Which biaxial strain in the (11-20) plane brings the volume per atom of Al5GaN6 (P31m) to 10.67 Å³? We accept results within 0.03 Å³. Each run is done with ABINIT at the PBE level. Only the settings -2, -1, 0, +1 and +2 % are available for runs.

Run 1 is at 0 % and gives 10.82 Å³.
The search stands at a value that is too high. It is known that stretching a crystal usually gives it more volume. Following that, the next setting is -2 %. It gives 10.52 Å³.
A straight line through the last two points hits the target near -1.0 %. Running at -1 %, the closest setting, gives 10.66 Å³.
This matches 10.67 Å³ within the tolerance. No further runs are needed.

Here is the full list of runs. The order is the order in which they were made.

| strain (%) | volume per atom (Å³) |
|---|---|
| 0 | 10.82 |
| -2 | 10.52 |
| -1 | 10.66 |